## Finding a crystal with a set Debye temperature among crystals of space group Cmcm

This search covers 13 crystals of space group Cmcm. It looks for a Debye temperature of 662.06 K, within 20.00 K. Each run is a PBEsol calculation in the unnamed plane-wave code for a single candidate. Input data: the mean nearest-neighbour distance of each candidate, from earlier calculations.

```
candidate  mean nearest-neighbour distance (Å)
Hf3AlC                                    2.38
Si                                        2.34
Ti2AlO5                                   1.89
MgVO3                                     1.82
NiB                                       1.93
Al2SiO5                                   1.78
ThAu                                      2.98
ZrPb2                                     3.08
Zr3Te2Se                                  2.81
MgSeO4                                    1.71
TiV2C                                     2.20
ThPt                                      2.98
ZrTiGe                                    2.66
```

The choice of candidates relies on earlier results for crystals of space group Cmcm. There, the Debye temperature mostly falls as the mean nearest-neighbour distance rises. Those with a larger mean nearest-neighbour distance mostly have a lower Debye temperature.

1. The first candidate is Al2SiO5. Its Debye temperature comes out as 915.90 K.
2. Too high. The next pick is Si, whose mean nearest-neighbour distance is larger, at 2.34 Å. It gives 550.66 K.
3. A linear estimate from the last two results gives a mean nearest-neighbour distance of about 2.17 Å. The closest remaining candidate is TiV2C, with 2.20 Å. Its result is 672.00 K.

The tolerance is met. This crystal is the result of the search.